The aim is to identify, among 13 crystals of three elements, a crystal with a Young's modulus within 9.00 GPa of 104.87 GPa. The Young's modulus is obtained with PBEsol in VASP for a single candidate at a time. The table below gives, for each candidate, the volume per atom obtained in earlier calculations.

```
candidate     structure  volume per atom (Å³)
MgAs2O6        P4_2/mnm                   9.5
NbRhSi     half-Heusler                  16.6
SrCd3O4           Pm-3m                  14.0
Cd2AgAu         Heusler                  18.2
InBP2              P3m1                  17.7
Si2Ge3Sn           Imm2                  23.4
Co3PdSi4             R3                  11.4
NaLi3Te2          Pn-3m                  25.1
LaRh2Si2         I4/mmm                  17.1
Co2NiAg          P4/mmm                  12.0
BaMg3S4           Pm-3m                  22.2
Ga2Se2S              Cm                  23.3
Cr6InSi            Pm-3                  12.3
```

The selection is guided by a trend found earlier for crystals of three elements: those with a larger volume per atom tend to have a lower Young's modulus.

1. Starting with Co3PdSi4, one obtains a Young's modulus of 246.55 GPa.
2. This is too high, so a crystal with a larger volume per atom is taken next: Cd2AgAu, whose volume per atom is 18.2 Å³. It gives 51.62 GPa.
3. A straight line through the last two results places the target at a volume per atom of about 16.3 Å³. Of the remaining candidates, NbRhSi comes nearest (16.6 Å³), and it gives 215.84 GPa.
4. On a linear estimate from the two most recent results, the target corresponds to a volume per atom near 17.7 Å³. The closest remaining candidate is InBP2, at 17.7 Å³. Its result is 110.67 GPa.

This crystal is the one sought, and the search concludes after four runs.